We look for the biaxial strain in the (010) plane that gives AuHgPb8 (C222) a strain normal to the plane of 4.744 %, within 0.500 %, using MACE-MPA-0 calculations in MACE. The settings that can be run are -3, -1.5, +1.5 and +3 %, and nothing in between.

We start at +3 % and obtain -4.273 %. So far the result is too low, and it is known that a crystal that is stretched in a plane usually gets thinner across it. The search therefore continues with +1.5 % and obtains -2.288 %. The last two runs, joined by a straight line, point to about -3.8 %. At -3 %, the nearest setting available, the result is 4.903 %. With this, the result is within the tolerance and we stop after three runs.